### Matching a wanted volume per atom within crystals of space group C2/m: a computational search

We search 12 crystals of space group C2/m for one with a volume per atom of 10.72 Å³ (to within 0.70 Å³), calculating candidates one by one with PBE in VASP.

For all candidates, the mean atomic mass is known in advance:

| candidate | mean atomic mass (u) |
|---|---|
| MgAu2SnSe4 | 106.6 |
| Ba3Ge7Pb2 | 111.2 |
| La4FeSb9 | 122.0 |
| Li2CoRhO4 | 30.0 |
| Al4Ni3 | 40.6 |
| MnPbTe2 | 129.3 |
| Dy2CoSi2 | 88.0 |
| Nb2Se5 | 83.0 |
| Mn2Fe3 | 55.5 |
| CoCu | 61.2 |
| Zn4Cu | 65.0 |
| GeSn | 95.7 |

For crystals of space group C2/m, earlier results suggest that the volume per atom is mostly larger where the mean atomic mass is higher, and the search follows this trend.

Starting with La4FeSb9, we obtain a volume per atom of 29.19 Å³. The value is above the target. The next candidate should have a lower mean atomic mass. CoCu has 61.2 u, and it gives 11.46 Å³. A linear estimate from the last two points suggests a mean atomic mass near 58.7 u. Of those left, Mn2Fe3, at 55.5 u, comes closest and yields 11.18 Å³. That matches the target of 10.72 Å³, so this is the crystal sought.